At what biaxial strain in the (110) plane does the density of PrAl2Au2 (P4/nmm) come to 9.428 g/cm³, give or take 0.008 g/cm³? This search answers the question with SevenNet-l3i5 calculations run in SevenNet 0.13.0. Runs are available at -1.5, -0.75, 0, +0.75 and +1.5 % and at no other settings.

At 0 %, the starting point, the calculation yields 9.385 g/cm³. The value obtained so far is too low. Since stretching a crystal usually lowers its density, the next run uses −1.5 %, which gives 9.461 g/cm³. At −0.75 %, the available setting closest to the linear estimate of −0.85 % from the last two runs, the result is 9.425 g/cm³. This is within the tolerance, so the search is complete.

The table below lists every run described above, in the order in which it was made.

```
strain (%)  density (g/cm³)
0                     9.385
−1.5                  9.461
−0.75                 9.425
```